Sought here is a crystal among 10 crystals with the cubic perovskite structure with an elastic constant C44 of 33 GPa, within 2 GPa. Values come from PBEsol in VASP, one candidate at a time.

Each candidate's mean nearest-neighbour distance, known from earlier calculations, is shown in the table.

| candidate | mean nearest-neighbour distance (Å) |
|---|---|
| KPbCl3 | 3.03 |
| KPbF3 | 2.58 |
| MgAgF3 | 2.12 |
| SrWO3 | 2.15 |
| LaAlO3 | 2.04 |
| KCaF3 | 2.39 |
| ScInO3 | 2.17 |
| KTaS3 | 2.60 |
| CsBiO3 | 2.35 |
| KPbBr3 | 3.17 |

For crystals with the cubic perovskite structure, a larger mean nearest-neighbour distance has mostly gone with a lower elastic constant C44 in earlier results. The choice is guided by that.

Starting with KPbBr3 gives 3 GPa.

With the value too low, KPbCl3 is tried next for its smaller mean nearest-neighbour distance of 3.03 Å. Result: 3 GPa.

Since the result falls short of the target, KTaS3 follows, with a smaller mean nearest-neighbour distance of 2.60 Å, and yields 33 GPa.

This crystal is the one sought, matching 33 GPa. The search ends after three runs.